To locate the pressure that brings the volume per atom of ZnHgS2 (P6_3mc) to 21.63 Å³ (tolerance 0.07 Å³), we carried out a series of PET-MAD-S 1.6 calculations with UPET. Calculations are available only at the following settings: 0, 1.5, 3 and 4.5 GPa.

The first run, at 4.5 GPa, gives 21.26 Å³.

Because pressure lowers the volume per atom, a value that is too low indicates on which side the target lies. The next run was therefore made at 1.5 GPa and yielded 22.14 Å³.

Drawing a straight line through the two most recent runs gives an estimate of about 3.2 GPa. The nearest setting available is 3 GPa, which yields 21.68 Å³.

This agrees with the target of 21.63 Å³ within the tolerance, and the search ends after three runs.